The question here is at which biaxial strain in the (001) plane the density of CdNi3N (Pm-3m) reaches 8.67 g/cm³, within 0.01 g/cm³. We answer it with PBE calculations in SIESTA 5.4.2. Only a fixed set of settings is available for runs, namely 0, +1, +2 and +3 %.

Starting at +2 %, we get 8.48 g/cm³. The value so far is too low. Since stretching a crystal usually lowers its density, the next setting to try is 0 %, and it gives 8.67 g/cm³. That lands within the tolerance, so we are done after two runs.